We want the biaxial strain in the (11-20) plane that brings the minimum optical phonon frequency of Zn2SiSnO6 (R3) to 104 cm⁻¹, give or take 1 cm⁻¹. Calculations with r2SCAN, run in the unnamed code, are used to find it. Runs can only be done at 0, +1.2, +2.4 and +3.6 %. Nothing in between is available.

We begin at 0 %, which gives 111 cm⁻¹. Value too high on the first run, at the limit of the range. With only one side left to try, +1.2 % is the obvious next step. It returns 103 cm⁻¹. That is within the tolerance of the target, so the search stops here after two runs. Between the runs, an interpolation puts the exact value of 104 cm⁻¹ at about +1.05 %.